**Adjusting biaxial strain in the (001) plane to reach a chosen in-plane stress in Sc5AlN6 (C2/m)**

Question: at which biaxial strain in the (001) plane does the in-plane stress of Sc5AlN6 (C2/m) reach 4.84 GPa, within 0.90 GPa? Calculations with SevenNet-l3i5 in SevenNet 0.13.0 are used to find out. We can set up runs at -2, -1, +1 and +2 % and at no other setting.

First run at +2 %: 8.42 GPa.

So far the value is too high. Known from physics: more stretching needs more tensile stress. Next run uses +1 % and gives 4.35 GPa.

This meets the target of 4.84 GPa. Search ends.

By interpolation, the 4.84 GPa mark falls near +1.12 %.